The task is to find which of 11 crystals of space group R3m that contain selenium reaches a minimum direct gap of 0.7 eV ±0.1 eV. Candidates are run one by one with r2SCAN+D3(BJ) in VASP 6.6.1. Previous calculations provide the mean nearest-neighbour distance for each candidate, listed below.

| candidate | mean nearest-neighbour distance (Å) |
|---|---|
| TiSeS | 2.48 |
| MoTeSe | 2.60 |
| MoSe2 | 2.53 |
| BiAsTeSe2 | 2.84 |
| Sb2TeSe2 | 2.90 |
| GaTlTeSe | 2.64 |
| BiSb3Te3Se3 | 2.96 |
| BiSbSe3 | 2.86 |
| ZrSeS | 2.62 |
| WMo3Se4S4 | 2.44 |
| HfSeS | 2.60 |

The choice uses a trend from earlier results for crystals of space group R3m that contain selenium: where the mean nearest-neighbour distance is larger, the minimum direct gap is mostly smaller.

First up: Sb2TeSe2, giving 0.5 eV. As the value fell short of the target, BiAsTeSe2, whose mean nearest-neighbour distance is smaller at 2.84 Å, was calculated next and gave 0.7 eV. So this one matches 0.7 eV, and the search ends here.